At which biaxial strain in the (001) plane does ScPO4 (I4_1/amd) reach a strain normal to the plane of −0.587 %, within 0.060 %? PET-OMat-S calculations in UPET answer this. Runs can be made at -1, -0.5, +0.5 and +1 % only.

At −0.5 %: 0.305 %. Value too high. Since a crystal that is stretched in a plane usually gets thinner across it, next: +1 %, giving −0.571 %. The target of −0.587 % is met within the tolerance, and the search stops here.